For AlGa5N6 (P3m1), the question is which biaxial strain in the (10-10) plane brings the minimum direct gap to 2.04 eV within 0.01 eV. Calculations with PBE in the unnamed code were used to find out. For this part of the report, the only settings that could be modelled were -3.6, -2.4, -1.2 and 0 %.

A first run was made at 0 %, and the result is 1.96 eV. The first run used the setting at one end of the available range, and the value it gave was too low. This meant that only the settings on one side of it were left to try, so the next run used -2.4 %, which gave 2.11 eV. A straight line through the last two runs reaches the target at about -1.3 %. The nearest available setting is -1.2 %, which gives 2.04 eV. This is within the tolerance, so the search ended here.